It is to be determined at which shear strain between [001] and [100] a mean nearest-neighbour distance of 2.510 Å ± 0.002 Å is obtained for Al5Ni2Cu3 (P4/mmm). PBE calculations are run in VASP for this. Runs can be performed at the following settings only: 0, +1.5, +3 and +4.5 %.

At 0 %, a value of 2.534 Å is found in the first run.

Too high a value was returned by the first run, made at an extreme setting. This left settings on a single side, of which +3 % was taken next. It gave 2.510 Å. The result lies close enough to the target, and no further runs are needed. In total, two runs were made.